# Search over strain along [100] under uniaxial stress for a set minimum direct gap of ZnSiO3 (Imm2)

The question is which strain along [100] under uniaxial stress brings the minimum direct gap of ZnSiO3 (Imm2) to 2.457 eV, within 0.006 eV. Calculations with PBEsol in VASP answer it. The set of possible settings is limited to -1.2, 0, +1.2 and +2.4 %.

First setting: 0 %. Result: 2.506 eV. Too high. A probe at +1.2 % is needed to find the direction. It yields 2.548 eV. The linear estimate from the last two runs is about -1.4 %. The closest setting on offer is -1.2 %. The result is 2.453 eV. This is within the tolerance. The search ends.

The table lists every run described above, in the order made.

<table>
<tr><th>strain (%)</th><th>minimum direct gap (eV)</th></tr>
<tr><td>0</td><td>2.506</td></tr>
<tr><td>1.2</td><td>2.548</td></tr>
<tr><td>-1.2</td><td>2.453</td></tr>
</table>